The aim is to find, among 14 crystals that contain beryllium, one with a minimum direct gap of 1.750 eV to within 0.200 eV. Each candidate is calculated in turn with PBE in the unnamed plane-wave code.

Below is the volume per atom of each candidate, as obtained in earlier calculations.

\begin{tabular}{lr}
\hline
candidate & volume per atom (Å³) \\
\hline
BeSO4 (F-43m) & 15.1 \\
MgBe3Te2S2 (R3m) & 20.8 \\
ZnBe3O4 (I-42m) & 8.1 \\
La2BeSb2Te (P-6m2) & 39.1 \\
CaBe3O4 (I-42m) & 8.9 \\
Be3HgO4 (I-42m) & 9.2 \\
La2BeSb2Se (P-6m2) & 36.5 \\
Be3CdO4 (Amm2) & 9.7 \\
BeGa2O4 (P2\_1/m) & 11.6 \\
ZnBe2Cd3Se5S (P3m1) & 23.7 \\
CsBe2BO3F2 (R32) & 14.2 \\
RbBe2BO3F2 (R32) & 13.2 \\
BeCd2Se2S (I-4m2) & 23.9 \\
MgBe3O4 (I-42m) & 8.1 \\
\hline
\end{tabular}

Candidates are chosen using a trend seen in earlier results for crystals that contain beryllium. Those with a larger volume per atom mostly show a smaller minimum direct gap.

The calculation for CaBe3O4, the first candidate, yields a minimum direct gap of 4.960 eV. The result exceeds the target. We move to a larger volume per atom and take BeCd2Se2S (23.9 Å³), which yields 1.182 eV. A linear estimate from the last two results gives a volume per atom of about 21.6 Å³. The closest remaining candidate is MgBe3Te2S2, at 20.8 Å³, which yields 1.765 eV. With this, the crystal that was looked for is found.